Looking through crystals that contain sulfur for the right Debye temperature

We have 13 crystals that contain sulfur and want one whose Debye temperature is 185.7 K, give or take 7.0 K. The Debye temperature is calculated with PBE in VASP, one candidate at a time.

Below is the mean atomic mass for every candidate, known before the search starts.

```
candidate  structure  mean atomic mass (u)
Hg2SeS          R-3m                 128.1
SiS2           I-42d                  30.7
Mg2HgTe2S       P3m1                  89.4
CdS         wurtzite                  72.2
BeHgS2           R3m                  68.4
Mg4ZnS5         C2/m                  32.3
BaS2            C2/c                  67.2
LaS        rock salt                  85.5
SnS2           Fd-3m                  60.9
ZnCd3Se3S        R3m                  83.9
Ag2S            Cmcm                  82.6
Zn3Se2S        I-4m2                  64.4
Zn3HgS4         P3m1                  65.6
```

Among crystals that contain sulfur, a higher mean atomic mass has mostly gone with a lower Debye temperature in earlier results, so that is our guide here. The first candidate is LaS, and it gives 304.2 K. To bring the value down to the target, we chose a crystal with a higher mean atomic mass, namely Hg2SeS at 128.1 u. The result is 158.7 K. Too low. Going to a lower mean atomic mass, we tried Mg2HgTe2S (89.4 u) and got 181.8 K. With that, we have found the crystal we wanted, and no further candidates need checking.